Our goal is an ionisation energy of 4.513 eV, within 0.040 eV, and the candidates are 12 films with (11-20) faces that contain tellurium. Each is calculated separately with PBEsol using VASP 6.6.1.

The table below lists, for each candidate, the band gap obtained in earlier calculations.

```
candidate,crystal structure,film,band gap (eV)
Hg5Te2Se2S(11-20),R3m,6.6 Å,0.7
Zn2TeS(11-20),P3m1,8.1 Å,2.0
CdPb3Te4(11-20),R-3m,11.2 Å,0.6
Zn2CdTe2Se(11-20),P3m1,4.3 Å,2.3
HfTeO(11-20),P3m1,3.5 Å,2.1
Pb2TeSe(11-20),R-3m,4.4 Å,1.3
SnPbTe2(11-20),R-3m,4.5 Å,0.8
ZnCdTeSe(11-20),R3m,4.3 Å,2.1
Cd5Te2SeS2(11-20),R3m,4.3 Å,2.0
Mg4TeS3(11-20),P3m1,4.2 Å,2.6
Cd3TeSeS(11-20),P3m1,6.5 Å,1.5
MgZnHgTe3(11-20),P3m1,4.5 Å,2.0
```

In earlier results for films with (11-20) faces that contain tellurium, a larger band gap has mostly been accompanied by a higher ionisation energy. We use this trend to decide which of the candidates to examine.

For the first candidate, Pb2TeSe(11-20), the ionisation energy is found to be 4.752 eV. Because the last value is too high, the next candidate should have a smaller band gap. SnPbTe2(11-20), at 0.8 eV, is chosen and yields 4.540 eV. With that, the search is over, since this crystal matches the target within the tolerance after two runs.